We want the strain along [010] under uniaxial stress that brings the density of Y2TaNbO8 (C2) to 6.320 g/cm³, allowing 0.010 g/cm³ either way. Calculations with MACE-MPA-0 in MACE settle this. The workflow supports runs at -3, -1.5, 0, +1.5 and +3 % and at no other settings.

The first run, at 0 %, gives 6.289 g/cm³. The value so far is too low. Since stretching a crystal usually lowers its density, the next setting to try is −1.5 %, which gave 6.342 g/cm³. This one does not resolve. The target, 6.320 g/cm³, falls between the results for the neighbouring settings −1.5 % and 0 %, and both are outside the tolerance. −1.5 % is the closer of the two, giving 6.342 g/cm³. A straight-line estimate places the target at about −0.9 %.